A search is made among 11 crystals that contain aluminium for an electronic permittivity of 7.1, within 0.1. One candidate at a time is calculated, with PBEsol in VASP. Prior to these calculations, all structures had been relaxed with PBE.

Values of minimum direct gap from earlier calculations are given for each candidate in the table below.

| candidate | structure | minimum direct gap (eV) |
|---|---|---|
| ScAlGa2N4 | P-42m | 2.7 |
| Al2GaN3 | P3m1 | 2.8 |
| LaLuAl2O6 | I-42m | 3.8 |
| Al2BN3 | P3m1 | 3.9 |
| Al4AsP3 | Amm2 | 1.3 |
| AlN | wurtzite | 4.0 |
| ScAlB2N4 | P-42m | 2.6 |
| YAl2N3 | P3m1 | 2.6 |
| ScAlIn2N4 | P-42m | 1.5 |
| ScAlN2 | P3m1 | 3.1 |
| Al2CS | R3m | 1.7 |

The choice was guided by earlier results for crystals that contain aluminium: where the minimum direct gap is larger, the electronic permittivity is mostly lower. The first candidate is AlN, with an electronic permittivity of 4.6. To bring the result up, Al2CS is calculated next, with a smaller minimum direct gap of 1.7 eV. It gives 7.2. This crystal matches the target, so the search is stopped. Total: two runs.